The aim is to find the pressure at which CuScO2 (R-3m) has a mean nearest-neighbour distance of 1.887 Å, to within 0.001 Å. Each trial setting is calculated with r2SCAN using VASP. Runs are available at 0, 1.5, 3, 4.5 and 6 GPa and at no other settings.

We begin at 0 GPa and obtain 1.902 Å. The value obtained so far is too high. Since pressure usually brings the atoms closer together, the next run uses 1.5 GPa, which gives 1.897 Å. The linear estimate from the last two runs is about 4.5 GPa. The nearest setting we can use is 4.5 GPa, and it gives 1.888 Å. That is within the tolerance, and the search stops here, after three runs in total.